## Finding the share of Al replaced by In that gives MgAl (R-3m) its desired volume per atom

At which share of Al replaced by In does the volume per atom of MgAl (R-3m) reach 21.299 Å³, within 0.200 Å³? Calculations with LDA in VASP 6.6.1 are used to answer this question. Within this study, a crystal can be computed at 0, 25, 50, 75 and 100 % only.

A first calculation at 25 % yields 19.572 Å³. The result is too low. To learn which way the value moves, a second calculation is made at 0 %, which returns 18.623 Å³.

The two latest results, joined by a straight line, suggest about 70 %. At 75 %, the closest available value, the calculation gives 21.324 Å³. With this result inside the tolerance, the search is complete after three runs.